At which biaxial strain in its plane does the mean nearest-neighbour distance of ZrNbTe2S2 (single layer) reach 2.6097 Å, within 0.0010 Å? Runs with r2SCAN in VASP 6.6.1 answer this. The choice is limited to -2.4, -1.2, 0, +1.2 and +2.4 %, since calculations are possible at these settings and at no others.

At +2.4 %, the first calculation gives 2.6282 Å. It is known that stretching a crystal usually moves its atoms apart. Because the current value is too high, the next run used +1.2 % and obtained 2.6216 Å.

A linear estimate puts the target at roughly −1.0 %, so the next run is at −1.2 %, the closest setting. It gives 2.6090 Å. Since the result is within the tolerance, the search ends.

For reference, the runs described so far are listed below in the order of their execution.

| strain (%) | mean nearest-neighbour distance (Å) |
|---|---|
| 2.4 | 2.6282 |
| 1.2 | 2.6216 |
| −1.2 | 2.6090 |